## Search over pressure for a chosen volume per atom in HfTiSiSnO8 (I-4m2)

At which pressure does the volume per atom of HfTiSiSnO8 (I-4m2) come to 11.66 Å³, within 0.04 Å³? Calculations with SevenNet-0 in SevenNet 0.13.0 are used to answer this. Calculations are available only at the following settings: 0, 4, 8, 12 and 16 GPa.

The first run, at 4 GPa, gives 11.42 Å³.
Because pressure lowers the volume per atom, a value that is too low points the search towards 0 GPa, where the result is 11.64 Å³.
The result agrees with the target of 11.66 Å³ within the tolerance, so the search stops here.